We search 11 crystals of two elements for one with a band gap of 3.34 eV within 0.20 eV, calculating band gap with PBE+D3(BJ) in VASP for one candidate at a time. All structures had been relaxed with PBEsol prior to these calculations.

For guidance, the already known mean atomic mass of the candidates is tabulated below.

```
candidate           mean atomic mass (u)
SbO2 (C2/c)                           51
SiO2 (P4_12_12)                       20
Sn3N4 (P6_3/m)                        59
InAu4 (P-6m2)                        181
SnO2 (P6_222)                         50
GeSn (zinc blende)                    96
SiO2 (P6_222)                         20
Cu3Sn (Pmmn)                          77
CaSi2 (R-3m)                          32
GeO2 (P6_222)                         35
La3Sn7 (Cmmm)                        125
```

Among crystals of two elements, previous calculations indicate that those with a higher mean atomic mass mostly have a smaller band gap, which is used to select the next candidate.

1. Starting with Cu3Sn, the band gap is 0.00 eV.
2. The value falls short of the target. SiO2 (P4_12_12), whose mean atomic mass is lower at 20 u, is calculated next. It gives 5.62 eV.
3. A straight line through the last two results places the target at a mean atomic mass of about 43 u. The closest remaining candidate is SnO2 (50 u), which gives 2.00 eV.
4. Linear estimate: mean atomic mass of about 39 u. Among the remaining candidates, GeO2 (35 u) is nearest and yields 3.22 eV.

The crystal therefore matches the target of 3.34 eV within tolerance, after four runs.